### Setting the change in volume per atom of CdPb4Te5 (C2/m) by varying the pressure

The change in volume per atom of CdPb4Te5 (C2/m) depends on the pressure. Runs with HSE06 in VASP 6.6.1 are used to find where it comes to −4.447 %, within 0.500 %. Runs can only be done at 1.5, 3, 4.5 and 6 GPa. Nothing in between is available.

A first run at 4.5 GPa gives a value of −8.139 %. This is too low, and a single run does not show which way to go. A second run at 6 GPa gives −10.203 %. The linear estimate from the last two runs puts the target near 1.8 GPa. We run at 1.5 GPa, the closest setting, and obtain −3.159 %. Joining the last two results by a straight line gives about 2.3 GPa for the target. At 3 GPa, the nearest setting, the result is −5.840 %. Settings 1.5 GPa and 3 GPa are neighbours, and their results enclose −4.447 %. Both miss the tolerance. The best available choice is 1.5 GPa, giving −3.159 %, while a straight line between the two results crosses the target at about 2.2 GPa.